Goal: find the biaxial strain in its plane at which the band gap of Ge2BiSbS5 (single layer) reaches 0.88 eV, within 0.01 eV. Calculations with HSEsol in VASP are used to answer this. For the structures, a prior r2SCAN relaxation was used. Only 0, +0.75, +1.5 and +2.25 % are available as settings for the runs.

At 0 %, the first calculation returns 1.02 eV.

With the starting run at the edge of the range and its value too high, all remaining candidates lie on one side. Result for +1.5 %: 0.88 eV.

This meets the tolerance. Search finished.